Selecting a crystal by its volume per atom from among crystals of two elements

We search 11 crystals of two elements for one whose volume per atom equals 29.24 Å³ within 0.50 Å³. Each candidate requires a calculation with PBE, carried out in VASP.

The candidates and their known mean atomic mass are as follows.

```json
[
  {"candidate": "PTe", "structure": "Pmma", "mean atomic mass (u)": 79.3},
  {"candidate": "Mg5Se2", "structure": "C2/m", "mean atomic mass (u)": 39.9},
  {"candidate": "TiSi16", "structure": "P1", "mean atomic mass (u)": 29.2},
  {"candidate": "TeF3", "structure": "P4/mmm", "mean atomic mass (u)": 46.1},
  {"candidate": "B2Te", "structure": "cubic Laves", "mean atomic mass (u)": 49.7},
  {"candidate": "Zr3H2", "structure": "R-3m", "mean atomic mass (u)": 55.1},
  {"candidate": "MoH3", "structure": "P1", "mean atomic mass (u)": 24.7},
  {"candidate": "Ag2I", "structure": "antifluorite", "mean atomic mass (u)": 114.2},
  {"candidate": "NbSb", "structure": "P4/nmm", "mean atomic mass (u)": 107.3},
  {"candidate": "InP", "structure": "I-4m2", "mean atomic mass (u)": 72.9},
  {"candidate": "Si5Ge7", "structure": "P1", "mean atomic mass (u)": 54.1}
]
```

For crystals of two elements, earlier results indicate that a higher mean atomic mass mostly goes with a larger volume per atom, and the choice of candidates is guided by this.

1. The search opens with PTe. Its volume per atom is 23.39 Å³.
2. The result falls short of the target. The next candidate therefore has a higher mean atomic mass: NbSb (107.3 u), which gives 20.93 Å³.
3. The result for NbSb moved away from the target, against the rule of thumb, so the mean atomic mass is not all that counts. The search continues. Since the value lies below the target, Ag2I follows, with its higher mean atomic mass of 114.2 u. It yields 29.20 Å³.

This crystal is therefore the one that was sought, and the search ends here.